# LiAlO2 (R-3m): finding the pressure that gives a chosen density

At what pressure does the density of LiAlO2 (R-3m) reach 3.533 g/cm³, within 0.006 g/cm³? Calculations with rSCAN in VASP 6.6.1 answer this question. The settings open to calculation are 0, 1.5, 3 and 4.5 GPa.

A first calculation at 4.5 GPa gives 3.546 g/cm³. At this stage the value is too high. Because pressure raises the density, the search moves to 3 GPa. The result is 3.515 g/cm³. No available setting meets the target of 3.533 g/cm³. The two neighbouring settings 3 GPa and 4.5 GPa give results on either side of it. Both miss the tolerance. The nearest result is that of 4.5 GPa, which gives 3.546 g/cm³. Linear interpolation places the target at about 3.9 GPa.